### Strain along [001] under uniaxial stress required for a target mean nearest-neighbour distance in HfC (rock salt)

Calculations with PBE, carried out in GPAW, were used to determine the strain along [001] under uniaxial stress at which the mean nearest-neighbour distance of HfC (rock salt) equals 2.258 Å within 0.003 Å. Calculations are available only at the following settings: -3, -2, -1 and 0 %.

A first calculation at 0 % gives 2.328 Å. As stretching a crystal usually moves its atoms apart, and the value obtained so far was too high, the search continued with -1 %. The result was 2.305 Å. A linear estimate from the last two results places the target near -3.0 %. The closest setting, -3 %, gives 2.259 Å. As the result falls within the tolerance, the search is complete.